Screening crystals of space group Imm2 for a given band gap

To find which of 9 crystals of space group Imm2 has a band gap of 1.1 eV within 0.1 eV, I calculated the candidates one by one with revTPSS in VASP.

From earlier calculations, I have the following values of volume per atom for the candidates.

| candidate | volume per atom (Å³) |
|---|---|
| Zr2SiGeO8 | 10.9 |
| Al3Ga2As3P2 | 21.9 |
| Cd3TeSeS | 29.8 |
| AlIn2SbAs2 | 28.6 |
| Zn2CdHg2S5 | 23.3 |
| Zn3TeSeS | 22.9 |
| Hg3TeSeS | 30.6 |
| MgZn2Hg2S5 | 22.7 |
| VW3Si4Ge4 | 13.9 |

Among crystals of space group Imm2, a larger volume per atom has mostly gone with a smaller band gap in earlier results, and I chose candidates accordingly.

Starting with AlIn2SbAs2, I obtain 0.3 eV. To raise the result, I turned to Al3Ga2As3P2, which has a smaller volume per atom of 21.9 Å³. Its result is 1.4 eV. Linearly, the last two results suggest a volume per atom of roughly 23.7 Å³. The nearest remaining candidate, Zn2CdHg2S5 (23.3 Å³), gives 0.7 eV. The last two results, joined by a straight line, point to a volume per atom of about 22.5 Å³. Among those left, MgZn2Hg2S5 is closest, at 22.7 Å³. It yields 1.1 eV. The search therefore ends here, with this crystal as the one sought.